The question addressed here is what strain along [100] under uniaxial stress gives W2MoO9 (Cmmm) a volume per atom of 15.284 Å³, allowing a deviation of 0.020 Å³. It is answered by calculations with PET-OMat-S in UPET. Results can be obtained at -2, -1, 0, +1 and +2 %, but not at intermediate or further settings.

The first run, at +2 %, gives 15.728 Å³.

The result up to this point is too high. Given that stretching a crystal usually gives it more volume, the setting +1 % is taken next, and it gives 15.615 Å³.

A linear estimate from the last two results places the target near −1.9 %, so the next run is made at −2 %, yielding 15.270 Å³.

This agrees with the target of 15.284 Å³ within the tolerance, and the search ends after three runs.